Out of 15 crystals that contain zirconium, I looked for one with a maximum zone-centre phonon frequency without LO shift of 561.3 cm⁻¹, within 20.0 cm⁻¹. Each candidate was calculated in turn using SevenNet-0 in SevenNet. Values of the mean nearest-neighbour distance from earlier calculations are available for all the candidates and are listed in the table.

| candidate | mean nearest-neighbour distance (Å) |
|---|---|
| Zr2CO (P6_3/mmc) | 2.3134 |
| CaZrNbPbO6 (F-43m) | 2.2160 |
| MgZrAl2O6 (P4/mmm) | 1.9726 |
| Zr2HfNbO8 (C222) | 2.0672 |
| BaZrRuPbO6 (P4mm) | 2.1634 |
| BaSrZrNbO6 (Pmmm) | 2.2397 |
| ZrO2 (P2_1/c) | 2.1098 |
| ZrHfCo4Ni4 (Cmmm) | 2.4048 |
| Sr3Zr2HfO9 (Cmmm) | 2.2365 |
| Zr2HfCN2 (I4mm) | 2.2924 |
| ZrHfTiO6 (P3m1) | 2.1237 |
| BaZrNi2Sb2 (R3m) | 2.6896 |
| ZrHfTi4N6 (C2/m) | 2.1606 |
| ZrAlW2C4 (C2/m) | 2.1559 |
| SrZr2PbO6 (R3m) | 2.1577 |

In earlier results for crystals that contain zirconium, the mean nearest-neighbour distance and the maximum zone-centre phonon frequency without LO shift mostly move in opposite directions, with a larger mean nearest-neighbour distance going with a lower maximum zone-centre phonon frequency without LO shift, and this guided the choice.

First, Zr2CO was calculated, and the result is 530.5 cm⁻¹.

Since the result is too low, I moved to Zr2HfCN2, whose mean nearest-neighbour distance is smaller at 2.2924 Å, and this gives 573.4 cm⁻¹.

The result is within the tolerance of the target, which means this is the crystal being looked for. The search took two runs.